A worked example: share of Te replaced by Se and the volume per atom of PbTe (Cmcm)

Here we search for one setting. What share of Te replaced by Se brings the volume per atom of PbTe (Cmcm) to 30.449 Å³? We accept any result within 0.300 Å³. The runs use GPAW 26.7.0 with r2SCAN. Keep in mind that we cannot pick any setting we like. Runs exist for 0, 12.5, 50, 75 and 100 % and nothing else.

Our starting point is 50 %. There the value is 32.550 Å³. Too high. We need a second point to see which way the value moves. At 75 % it is 31.049 Å³. That step helped, but not enough. We take the next one in the same direction, to 100 %. It returns 29.753 Å³. Here we must stop. The results for 75 % and 100 % bracket the target of 30.449 Å³. Yet both miss the tolerance, and there is no setting between them. We report 75 % as the closest, with 31.049 Å³. Linear interpolation puts the target near 87 %.